# Looking for the right density among crystals that contain selenium

We're looking among 11 crystals that contain selenium for one with a density of 5.9 g/cm³, to within 0.2 g/cm³. We work through them one by one, using LDA in SIESTA 5.4.2.

Here's the mean atomic mass of each candidate, which we already know:

```
candidate          mean atomic mass (u)
TiSn3Se4S4 (C2/m)                    71
GaInCu2Se4 (I-4)                     78
Mg3Zn3Se5S (Cm)                      58
BaSe2 (I4/mmm)                       98
Hf2W2Te6SeS (Pm)                    133
W3MoTe3Se5 (P3m1)                   119
Zn6TeSe5 (P3m1)                      76
Al2CdSe4 (spinel)                    69
NaCuSe (P4/nmm)                      55
BeCd2HgSe4 (Pmm2)                    94
NbWSe4 (P-6m2)                       99
```

So to pick the next candidate, we lean on what earlier results show for crystals that contain selenium: those with a higher mean atomic mass mostly have a higher density.

We start with Al2CdSe4, and its density comes out at 5.1 g/cm³.

Since the result is below the target, we pick GaInCu2Se4 with its higher mean atomic mass of 78 u. That gives 5.8 g/cm³.

That matches the target of 5.9 g/cm³ within the tolerance, so this crystal is the one we wanted.